Among 10 crystals that contain aluminium, a crystal with a minimum direct gap of 1.1 eV (tolerance 0.1 eV) was sought. Each candidate was calculated in turn with HSEsol in the unnamed code. All calculations used structures previously relaxed at the rVV10 level.

The candidates and their known mean atomic mass were as follows.

```
candidate   structure  mean atomic mass (u)
AlB5N6          P-6m2                  13.8
AlGe2SbTe5       P3m1                 103.6
AlB2N3           C2/m                  15.1
AlB2P3           Amm2                  23.6
Al2Ge2O5        P-3m1                  31.0
AlBN2              Cm                  16.5
AlB2N3           Amm2                  15.1
AlB2As3          Amm2                  45.6
AlBN2            P3m1                  16.5
Al2B2PN3        P-6m2                  18.6
```

The candidates were ordered using a trend found in earlier results for crystals that contain aluminium: those with a higher mean atomic mass mostly had a smaller minimum direct gap.

1. The search started with AlBN2 (Cm), which gave 2.2 eV.
2. Too high. The next candidate, Al2Ge2O5, had a higher mean atomic mass (31.0 u) and gave 1.0 eV.

The result met the target of 1.1 eV within the tolerance, so this was the crystal being sought.